Tuning the volume per atom of AlInO3 (C2/m) by strain along [001] under uniaxial stress

For AlInO3 (C2/m), the question is which strain along [001] under uniaxial stress gives a volume per atom of 11.844 Å³ within 0.010 Å³. Each run is a PBEsol calculation in VASP 6.6.1. The answer is limited to the computed settings, which are 0, +1.5, +3 and +4.5 %.

At +4.5 %, the starting point, the result is 12.028 Å³. The current result is too high, and stretching a crystal usually gives it more volume. The search therefore moves to +1.5 %. This gives 11.909 Å³.

A linear estimate through the last two points gives about -0.1 %, so the next run is at 0 %. It yields 11.838 Å³. The result lies within the tolerance, and the search stops here.